Among 9 crystals of space group P3m1 we look for a crystal whose elastic constant C12 is 47 GPa to within 1 GPa. Each candidate is calculated separately with PET-OMat-S+D3(BJ), using UPET. The mean nearest-neighbour distance of each candidate is known from earlier calculations and is listed below.

\begin{tabular}{lr}
\hline
candidate & mean nearest-neighbour distance (Å) \\
\hline
Zn3HgTe4 & 2.6609 \\
Zr2Sn3Se5S5 & 2.6324 \\
HfSnS4 & 2.5581 \\
Zn3HgS4 & 2.3518 \\
Bi2TeSe & 3.0158 \\
Zn3HgSe4 & 2.4767 \\
Ga4TeSe3 & 2.4908 \\
MgZnSe2 & 2.4806 \\
Zn6Te2Se3S & 2.4548 \\
\hline
\end{tabular}

For crystals of space group P3m1, earlier results suggest that a larger mean nearest-neighbour distance usually comes with a lower elastic constant C12, so the choice follows that trend.

The first candidate is MgZnSe2. Its elastic constant C12 comes out as 45 GPa. The value is too low. Moving to a smaller mean nearest-neighbour distance, we calculate Zn6Te2Se3S, whose mean nearest-neighbour distance is 2.4548 Å, and obtain 46 GPa. Since this value is within the tolerance of the target, the crystal is the one sought, found after two runs.